**Finding the share of Ni replaced by Co that gives Ni3Sn2S2 (R-3m) the wanted density**

Here we search for the share of Ni replaced by Co that gives Ni3Sn2S2 (R-3m) a density of 7.199 g/cm³, within 0.020 g/cm³. Each run is a calculation with PET-OMat-S in UPET 0.3.1. Only the settings 0, 33.3, 66.7 and 100 % can be used for the runs, so we have to pick from this list.

The calculation at 33.3 % comes first and gives 6.944 g/cm³.

This value is below the target. With only one run, we cannot yet tell which direction helps, so we try 0 % next and get 6.808 g/cm³.

With a straight line through the two latest results, we expect the target near 96 %. The nearest setting we have is 100 %, and there we get 7.204 g/cm³.

This falls within the tolerance, so the search is finished.